For SrTiO3 (Amm2), we search for the strain along [001] under uniaxial stress that brings the minimum direct gap to 4.63 eV, accepting any result within 0.05 eV. All runs use G0W0@LDA in ABINIT 10.8.3. Before these calculations, all structures were relaxed with a different method, PBE. Runs are available at -3, -1.5, 0, +1.5 and +3 % and at no other settings.

The search opens with a run at 0 %, which gives 4.19 eV. Since the result is below the target and one run gives no direction, we add a run at +1.5 %, which yields 4.38 eV. Drawing a straight line through the last two points puts the target near +3.5 %. We run the closest available setting, +3 %, and obtain 4.60 eV. With this result inside the tolerance, we stop after three runs.